The search concerned 9 crystals that contain silicon. A shear modulus of 58.60 GPa, with a tolerance of 3.00 GPa, was to be found, and the candidates were calculated one at a time at the PET-MAD-S 1.6 level with UPET.

The table below gives the volume per atom of each candidate, as obtained in earlier calculations.

```
candidate    structure  volume per atom (Å³)
TaNb2Si3C6        P3m1                12.260
Si8Ge7C             C2                19.540
Ti3Mo3Si4         Amm2                14.586
MoSiGe            I4mm                14.116
ZrSi5Ge4C2          Pm                17.076
NaSr2SiI          P4mm                42.100
Si5Sn            I-4m2                22.329
Si4GeSnPbC5         Pm                13.981
Si4Ge2SnC           Pm                19.480
```

The selection is guided by earlier results for crystals that contain silicon, in which a larger volume per atom mostly went with a lower shear modulus.

The calculations began with TaNb2Si3C6, whose shear modulus came out as 114.28 GPa.

The value exceeds the target. Accordingly, Si8Ge7C, whose volume per atom is larger at 19.540 Å³, was calculated next and yielded 58.65 GPa.

The target of 58.60 GPa is thus met within the tolerance, and the search is concluded after two runs.